# Searching over the biaxial strain in the (10-10) plane for a target density in MoSiC2 (P6_3mc)

Here the aim is to adjust the biaxial strain in the (10-10) plane until the density of MoSiC2 (P6_3mc) comes within 0.010 g/cm³ of 5.327 g/cm³. Each run is a calculation with PET-OMat-S in UPET 0.3.1. The available settings are limited to -1, 0, +1 and +2 %, and the answer must be sought among these.

A first calculation is made at 0 %. The result is 5.292 g/cm³. The value so far is too low. We know that stretching a crystal usually lowers its density, so the next setting to try is -1 %. It gives 5.348 g/cm³. The search ends without a setting that meets the tolerance. The target of 5.327 g/cm³ lies between the results for -1 % and 0 %, which are neighbouring settings, but neither result is close enough. The closer of the two is -1 %, with 5.348 g/cm³. A straight line between the two results reaches the target at about -0.6 %.